**Point defects in crystals that contain antimony: selection by change in volume per atom**

Calculations with PBE+D3(BJ) in GPAW 26.7.0, made for one candidate at a time, are used to identify which of 10 point defects in crystals that contain antimony has a change in volume per atom of -1.24 %, within 0.20 %.

Each candidate's distance to the site's neighbours, from earlier calculations, appears in the table below.

```
candidate    crystal structure                      defect  mean distance to neighbours (Å)
GaSbTeSe2                  R3m  Pb-doped, cell of 35 atoms                            3.025
BiSb3Te6                   R3m  As-doped, cell of 30 atoms                            2.770
BiSb3Te4S2                  Cm  Pb-doped, cell of 30 atoms                            2.945
YBi2SbS6                    Cm                    8.33% Br                            3.083
GaSbTe3                    R3m                      25% Pb                            3.087
BiSbTe3                   R-3m   I-doped, cell of 30 atoms                            3.221
BiSbS3                      Cm  Pb-doped, cell of 30 atoms                            2.754
SbTe                     P-3m1                    16.7% Bi                            2.984
PbBi2Sb2Te7               P3m1  Cd-doped, cell of 36 atoms                            3.046
Bi2Sb2Se3S3                R3m  As-doped, cell of 30 atoms                            2.935
```

Previous results show a trend within point defects in crystals that contain antimony: a larger distance to the site's neighbours mostly goes with a larger change in volume per atom. The search uses this to choose. The first candidate is SbTe with 16.7% Bi, with a calculated change in volume per atom of 1.37 %. A smaller distance to the site's neighbours is needed after this high result, and As-doped BiSb3Te6, at 2.770 Å, is calculated next, giving -1.93 %. Since the result falls short of the target, the next candidate is As-doped Bi2Sb2Se3S3, with a larger distance to the site's neighbours of 2.935 Å. Its result is -1.22 %. That crystal meets the target of -1.24 %, and the search stops here.